Finding the strain along [001] under uniaxial stress that gives ZrCu (Cm) a chosen mean nearest-neighbour distance

We look for the strain along [001] under uniaxial stress at which the mean nearest-neighbour distance of ZrCu (Cm) reaches 2.6233 Å, within 0.0005 Å, using r2SCAN in VASP 6.6.1. Only the settings -4.5, -3, -1.5 and 0 % are available for runs.

Starting at 0 %, the calculation yields 2.6309 Å.

The value so far is too high. Since stretching a crystal usually moves its atoms apart, the next run uses -1.5 %, which gives 2.6284 Å.

Next, a linear estimate: about -4.6 %. The nearest available setting is -4.5 %, and it gives 2.6205 Å.

From a straight line through the two latest results, the target should lie near -3.4 %. The closest setting, -3 %, gives 2.6230 Å.

This lies within the tolerance of the target, so the search ends after four runs.

Below is every run from this study, in chronological order.

```
strain (%)	mean nearest-neighbour distance (Å)
0	2.6309
-1.5	2.6284
-4.5	2.6205
-3	2.6230
```